**Finding the pressure that gives Li5BrCl4 (I4/mmm) a chosen density**

My aim was to find the pressure for which the density of Li5BrCl4 (I4/mmm) comes to 2.625 g/cm³ with an accuracy of 0.040 g/cm³. I did this with PW91 in VASP. The settings available to me were 0, 4, 8, 12 and 16 GPa, and no others.

I began with a run at 0 GPa, which gave 2.387 g/cm³. The value so far was too low. Since pressure raises the density, I moved to 8 GPa, which gave 2.852 g/cm³. Using the last two runs for a linear estimate, I expected the target at roughly 4.1 GPa. At 4 GPa, the closest setting I had, the result was 2.650 g/cm³. The result is within the tolerance, which ended the search after three runs.